For TiSiC2 (P6_3mc), the band gap is to be brought to 0.638 eV, within 0.020 eV, by choice of thickness of a film with (10-10) faces. Each run is a calculation with PBEsol in ABINIT 10.8.3. The set of settings for which results can be obtained is limited to 5.6, 8.4, 11.2 and 14 Å.

First run: 14 Å, result 0.521 eV.

The first run lies at a limit of the range, and its result is too low. Only one direction is left. The run at 11.2 Å gives 0.535 eV.

Since the last step fell short, 5.6 Å is tried next. The result is 0.986 eV.

Since the target falls between the values at 5.6 Å and 11.2 Å, the run at 8.4 Å comes next. The result is 0.634 eV.

The tolerance is met, so no further run is needed.

For reference, the runs are tabulated here in the order in which they were carried out.

| thickness (Å) | band gap (eV) |
|---|---|
| 14 | 0.521 |
| 11.2 | 0.535 |
| 5.6 | 0.986 |
| 8.4 | 0.634 |